**A crystal among crystals that contain hafnium with the target maximum atomic spin moment**

Here is how I searched 11 crystals that contain hafnium for a maximum atomic spin moment of 6.59 μB, to within 0.20 μB. Each candidate was calculated separately with PBE+U in VASP. For each candidate, the volume per atom is known from calculations done before:

| candidate | structure | volume per atom (Å³) |
|---|---|---|
| MgHfNiO4 | P4_122 | 11.80 |
| HfCoAgF7 | Cmcm | 14.01 |
| EuHfCu7 | C2/m | 15.25 |
| KHf2FeF11 | Cm | 15.67 |
| Ba2HfMnO6 | P4/mmm | 13.84 |
| KHf2NiF11 | C2/m | 15.30 |
| Hf2TlFeF11 | C2/m | 16.35 |
| Eu4HfAl15 | R-3m | 20.11 |
| Sr3HfCr2O9 | C2/m | 12.42 |
| LiHfVO4 | Imma | 11.94 |
| Hf2NiO5 | Cmcm | 13.36 |

From what we already know about crystals that contain hafnium, a larger maximum atomic spin moment usually comes with a larger volume per atom. That guided the next pick.

1. For Hf2TlFeF11, my first calculation, I got 3.81 μB.
2. Too low. Next I took Eu4HfAl15, whose volume per atom is larger (20.11 Å³), and got 6.67 μB.

So this is the crystal I was looking for, and I stopped after two runs.